Screening crystals of space group Fmmm that contain boron for a wanted lattice parameter a

This search covers 9 crystals of space group Fmmm that contain boron and looks for a lattice parameter a of 4.23 Å within 0.03 Å, using PBE as implemented in Quantum ESPRESSO for one candidate after another.

The table below lists the mean atomic mass of each candidate, which is already known.

| candidate | mean atomic mass (u) |
|---|---|
| FeMoB | 54.2 |
| FeCoB | 41.9 |
| FePtB | 87.2 |
| TiReB | 81.6 |
| TaReB | 126.0 |
| NbReB | 96.6 |
| ReWB | 127.0 |
| FeNiB | 41.8 |
| MnFeB | 40.5 |

To pick candidates we lean on earlier results for crystals of space group Fmmm that contain boron: those with a higher mean atomic mass mostly have a larger lattice parameter a.

For NbReB, the first candidate, the lattice parameter a is 4.85 Å.

The result is above the target. We move to a lower mean atomic mass and pick FeNiB (41.8 u), which gives 4.21 Å.

With 4.21 Å, FeNiB meets the target of 4.23 Å, so we stop here after two runs.